To identify which of 13 crystals that contain germanium had a minimum direct gap of 0.980 eV within 0.090 eV, the candidates were calculated individually with MS2 in GPAW 26.7.0. The calculations used structures that had previously been relaxed with r2SCAN.

The candidates are listed below together with their mean atomic mass, which was known in advance.

```
candidate,structure,mean atomic mass (u)
Ge2PbTe3,Immm,122.5
Si7Ge,P-4m2,33.7
Si7Ge,P3m1,33.7
Si5Ge,P-6m2,35.5
NaGeI3,R3m,95.3
SiGe5,P3m1,65.2
ZrSi2GeO8,C2,29.0
TlGeI3,R3m,131.5
SrGeO3,cubic perovskite,41.6
SiGe,Imm2,50.4
SiGe,C2/c,50.4
Tl2GeSnCl6,Pm,81.3
SiGe5,I-4m2,65.2
```

Earlier results for crystals that contain germanium showed that those with a higher mean atomic mass mostly had a smaller minimum direct gap, and this guided the choice of candidates.

The first calculation, for Tl2GeSnCl6, yielded 3.143 eV.

To lower the result, a candidate with a higher mean atomic mass was selected, namely TlGeI3 (131.5 u). It gave 0.977 eV.

This crystal satisfied the requirement of 0.980 eV, and the search closed after two runs.